Crystals that contain oxygen: selecting by mean nearest-neighbour distance

Question: which of 12 crystals that contain oxygen has a mean nearest-neighbour distance of 1.84 Å, within 0.02 Å? The mean nearest-neighbour distance is calculated with SevenNet-l3i5 in SevenNet, one candidate at a time.

Candidates and their known mean atomic mass:

| candidate | mean atomic mass (u) |
|---|---|
| ScAlBi2O6 (R3) | 58.59 |
| MgZnAl4O8 (F-43m) | 23.26 |
| HfIn2SiO7 (Cm) | 49.84 |
| SiGeO4 (Pc) | 27.45 |
| GeO2 (Ima2) | 34.88 |
| KNb2BiO6 (I-42m) | 52.99 |
| MgZnSn2O6 (R3) | 42.31 |
| MgZn2O3 (Cc) | 33.84 |
| Zr2SO3 (Pmn2_1) | 43.75 |
| AlGaO3 (Cm) | 28.94 |
| Ca3HgO4 (P4/mmm) | 48.10 |
| HfNb3Se5O3 (Pmm2) | 75.01 |

The choice rests on earlier results for crystals that contain oxygen. In these, the mean atomic mass and the mean nearest-neighbour distance mostly rise together. Start with SiGeO4. Result: 1.65 Å. Since the result is too low, the next candidate has a higher mean atomic mass. This is MgZnSn2O6, with 42.31 u. Its result: 2.06 Å. Draw a straight line through the last two results. The target falls at a mean atomic mass of roughly 34.34 u. Next: MgZn2O3, with 33.84 u. It gives 1.99 Å. Too high. Next comes a crystal with a lower mean atomic mass, AlGaO3 (28.94 u). Result: 1.84 Å. The tolerance is met, so this is the crystal we wanted.